Calculations with MACE-MPA-0, performed in MACE, are used to find the pressure that brings the lattice parameter b of Zn3AlPt3Sn (Amm2) to 7.4715 Å within 0.0060 Å. Only the settings 0, 3, 6 and 12 GPa could be sampled in the runs.

Starting at 0 GPa, the calculation yields 7.5184 Å. The last value was found to be too high. This points to the side of 6 GPa, because pressure usually shortens the lattice parameters, and a value of 7.4425 Å was obtained with that setting. A straight line through the last two results reaches the target at about 3.7 GPa. The nearest available setting, 3 GPa, gives 7.4749 Å. Since the deviation from 7.4715 Å is within the tolerance, this setting was accepted and the search was terminated after three runs.